### A target Debye temperature among crystals that contain oxygen

The aim is to find which of 12 crystals that contain oxygen has a Debye temperature of 729.7 K, within 20.0 K. The Debye temperature is calculated for one candidate at a time with MACE-MPA-0+D3(BJ) in MACE 0.3.16. The table below lists the volume per atom of every candidate, taken from earlier calculations.

| candidate | structure | volume per atom (Å³) |
|---|---|---|
| TiO2 | rutile | 10.477 |
| Zr3GeO8 | Cmmm | 12.208 |
| HfGeO4 | P2_12_12 | 10.734 |
| YAl2CNO | R-3m | 12.092 |
| ZrSiO4 | F-43m | 23.977 |
| ScInO3 | R3c | 12.395 |
| LaGaB2O6 | R3 | 11.782 |
| SiGeO4 | Cmmm | 8.724 |
| Sc2GaInO6 | R-3 | 12.218 |
| LaAlAg2O4 | C2/m | 14.785 |
| RbLiTa2O6 | Fm-3m | 12.777 |
| Zn2Cd2GeSnO8 | Pmm2 | 12.548 |

Among crystals that contain oxygen, a larger volume per atom has mostly come with a lower Debye temperature in earlier results. The search used this to decide which candidate to try.

The first calculation, for RbLiTa2O6, gives 567.9 K. Too low, so a crystal with a smaller volume per atom is tried: SiGeO4, at 8.724 Å³, which gives 916.9 K. From a straight line through the last two results, the target should lie at a volume per atom of about 10.898 Å³. HfGeO4, at 10.734 Å³, is the nearest of those left and gives 470.4 K. A straight line through the last two results puts the target at a volume per atom of about 9.567 Å³. Of the remaining candidates, TiO2 comes nearest (10.477 Å³), and it gives 738.7 K. This crystal is therefore the one the search was looking for.